The minimum direct gap should be 1.393 eV, within 0.100 eV. Candidates: 16 crystals that contain boron, calculated in turn with LDA in CP2K. Structures were relaxed beforehand with rev-vdW-DF2. Each candidate's mean atomic mass is known in advance, as follows:

```json
[
  {"candidate": "ScAlB2N4", "structure": "P3m1", "mean atomic mass (u)": 19},
  {"candidate": "InB2N3", "structure": "Cmcm", "mean atomic mass (u)": 30},
  {"candidate": "InB2N3", "structure": "Amm2", "mean atomic mass (u)": 30},
  {"candidate": "AlB2P3", "structure": "Cmcm", "mean atomic mass (u)": 24},
  {"candidate": "In3B5N8", "structure": "Pmm2", "mean atomic mass (u)": 32},
  {"candidate": "AlBN2", "structure": "Pmm2", "mean atomic mass (u)": 16},
  {"candidate": "Sc3B5N8", "structure": "Pmm2", "mean atomic mass (u)": 19},
  {"candidate": "AlBN2", "structure": "Cmm2", "mean atomic mass (u)": 16},
  {"candidate": "AlB2N3", "structure": "P6_3/mmc", "mean atomic mass (u)": 15},
  {"candidate": "AlBN2", "structure": "C2/m", "mean atomic mass (u)": 16},
  {"candidate": "AlB2N3", "structure": "Fmm2", "mean atomic mass (u)": 15},
  {"candidate": "AlB3N4", "structure": "Pmm2", "mean atomic mass (u)": 14},
  {"candidate": "BN", "structure": "P6_3/mmc", "mean atomic mass (u)": 12},
  {"candidate": "AlBP2", "structure": "Pmm2", "mean atomic mass (u)": 25},
  {"candidate": "ScBN2", "structure": "Pmm2", "mean atomic mass (u)": 21},
  {"candidate": "YAlB2N4", "structure": "P3m1", "mean atomic mass (u)": 24}
]
```

Among crystals that contain boron, a higher mean atomic mass has mostly gone with a smaller minimum direct gap in earlier results. The search uses this to pick candidates.

1. The search starts at AlB3N4, which gives a minimum direct gap of 2.732 eV.
2. Too high. ScBN2, whose mean atomic mass is 21 u, is higher in mean atomic mass and gives 0.683 eV.
3. Too low, so a crystal with a lower mean atomic mass is next: AlBN2 (Cmm2) (mean atomic mass 16 u). It gives 2.479 eV.
4. Too high, so a crystal with a higher mean atomic mass is next: ScAlB2N4 (mean atomic mass 19 u). It gives 1.342 eV.

This crystal meets the target within the tolerance. The search stops here.